This search looks for the biaxial strain in the (0001) plane that brings the Debye temperature of CaAlSiH (P3m1) to 541.5 K, to within 0.8 K, using PBEsol in Quantum ESPRESSO 7.5. Because runs can only be performed at -3, -2, -1 and 0 %, the question comes down to choosing among these settings.

To begin with, a run at 0 % gives 534.2 K.

The search began at the edge of the range, where the result turned out too low. That narrowed the options to settings on one side only, and the following run, with -1 %, gives 541.5 K.

That is within the tolerance, so the search ends there, after two runs.